# Setting the Fermi velocity of WP (WC type) through the choice of strain along [11-20] under uniaxial stress

Calculations with PBE in SIESTA determine at which strain along [11-20] under uniaxial stress the Fermi velocity of WP (WC type) reaches 6.52 ×10⁵ m/s within 0.02 ×10⁵ m/s. The accessible settings are limited to -2, -1, 0, +1 and +2 %.

The calculation at 0 % comes first and gives 6.63 ×10⁵ m/s. The value is too high. Since a single run gives no direction, a second run follows at +1 %, giving 6.51 ×10⁵ m/s. This lies within tolerance, so the search stops after two runs. Interpolation between the runs places exactly 6.52 ×10⁵ m/s at about +0.92 %.